This section records a search for the biaxial strain in the (001) plane that brings the minimum direct gap of Sc3TaO7 (C222_1) to 3.53 eV, with a tolerance of 0.01 eV. All runs use PBE in VASP 6.6.1. Calculations are available only at the following settings: -2, -1, 0, +1 and +2 %.

The first setting tried is 0 %, and the value there is 3.49 eV. The value is too low. As a single run gives no direction, a second is made at -2 %, giving 3.53 eV. This value is acceptable, being within the tolerance, and the search concludes with two runs in all.